Crystals that contain scandium with a prescribed formation energy

The question is which of 9 crystals that contain scandium has a formation energy of -0.63 eV/atom, within 0.10 eV/atom. The formation energy is calculated with PBE in GPAW 26.7.0, one candidate at a time.

The following table gives, for each candidate, the mean nearest-neighbour distance obtained in earlier calculations.

```
candidate,structure,mean nearest-neighbour distance (Å)
ScCo6Ge6,P6/mmm,2.46
ScGaN2,P4/mmm,2.20
Sc2FeS4,spinel,2.41
ScIn7N8,C2/m,2.32
ScAl2GaO6,R3,1.92
ScAlO3,R32,1.97
ScGaInN3,P3m1,2.23
ScNbB4,Pmmm,2.02
LaYScAlO6,R3,2.03
```

In crystals that contain scandium, as earlier results show, the formation energy mostly rises with the mean nearest-neighbour distance, being higher where the mean nearest-neighbour distance is larger, and the choice follows this.

1. Starting with LaYScAlO6, the result is -3.36 eV/atom.
2. Since the result is too low, ScCo6Ge6 is taken next, with its larger mean nearest-neighbour distance of 2.46 Å. It gives -0.35 eV/atom.
3. A linear estimate from the last two results places the target near a mean nearest-neighbour distance of 2.42 Å. The closest remaining candidate is Sc2FeS4 (2.41 Å), which gives -1.43 eV/atom.

No untried candidate has a mean nearest-neighbour distance between 2.41 Å and 2.46 Å, the interval indicated by the results and by the rule guiding the search. The search therefore stops, with the -0.35 eV/atom of ScCo6Ge6 as the nearest result.